The task is to identify which of 10 crystals that contain hafnium reaches a maximum zone-centre phonon frequency without LO shift of 200.00 cm⁻¹ within 20.00 cm⁻¹. Calculations with PET-OMat-S in UPET 0.3.1 treat one candidate at a time. The table below lists the bulk modulus of every candidate, taken from earlier calculations.

```
candidate	bulk modulus (GPa)
Hf3RuN4 (R-3m)	265.87
Hf3CoNi2P3 (Amm2)	179.00
HfW2N3 (P2/m)	276.36
HfNb3CN3 (Amm2)	259.85
Hf2WGeO8 (P2)	128.97
Zr3Hf2Ga (P-6m2)	94.76
Hf2CoRu3Si4 (C222)	192.29
Hf3RuN2 (Cc)	188.91
HfPdBi (I4mm)	86.41
HfWMoC2 (R3m)	229.25
```

The choice of candidates is guided by earlier results for crystals that contain hafnium, in which a higher bulk modulus mostly coincides with a higher maximum zone-centre phonon frequency without LO shift.

1. The first candidate is HfNb3CN3, with a maximum zone-centre phonon frequency without LO shift of 700.80 cm⁻¹.
2. This result is too high, so the next candidate has a lower bulk modulus: Zr3Hf2Ga, with 94.76 GPa. It gives 205.96 cm⁻¹.

The crystal therefore meets the requirement, and no further candidate is examined.